Here the goal is a strain normal to the plane of −3.3 % for KSc3VP4 (P-43m), within 0.3 %, and the setting to vary is biaxial strain in the (001) plane. All runs use PBEsol in SIESTA 5.4.2. Runs were only possible at -2.4, -1.2, +1.2 and +2.4 %, so the answer is limited to those points.

At −2.4 %, the first calculation comes out at 2.8 %. So far the result is too high, and a crystal that is stretched in a plane usually gets thinner across it. That points to −1.2 %, and running it gave 1.4 %.

A straight line through the last two runs reaches the target at about +2.8 %. The nearest available setting is +2.4 %, which gives −3.1 %. Close enough: the result is within tolerance, and three runs were needed in total.

For reference, this table lists every run from the steps above, in order.

```
strain (%)	normal strain (%)
-2.4	2.8
-1.2	1.4
2.4	-3.1
```